**Search among crystals of space group R3m for a prescribed band gap**

The search covers 11 crystals of space group R3m, with the aim of finding a band gap of 1.24 eV (tolerance 0.05 eV). Candidates were calculated one after another with LDA in SIESTA. The calculations used crystal structures that had been relaxed with PBEsol.

The mean atomic mass of each candidate, known beforehand, is listed below.

```
candidate    mean atomic mass (u)
Li3Hf2Ir3B                 107.25
AlGa3AsP3                   50.50
PdPtTe2                    139.18
Zn2TeS                      72.60
GaSb3As3P                   86.34
Zn2Pb3Se2S3                100.65
Li3Zr2Ir3B                  87.86
Li3Ti2Ir3B                  78.22
TiSiC2                      24.99
InAlN2                      42.45
Si3Ge2                      45.90
```

For crystals of space group R3m, earlier results indicate that the band gap tends to be smaller when the mean atomic mass is higher. This was used to select the next candidate.

The first candidate is PdPtTe2, with a band gap of 0.00 eV. To raise the result, a candidate with a lower mean atomic mass was selected: Zn2TeS, with 72.60 u. It gives 0.39 eV. The value lies below the target. TiSiC2, whose mean atomic mass is lower at 24.99 u, was calculated next and gives 1.21 eV. This crystal is the one sought, and the search ends after three runs.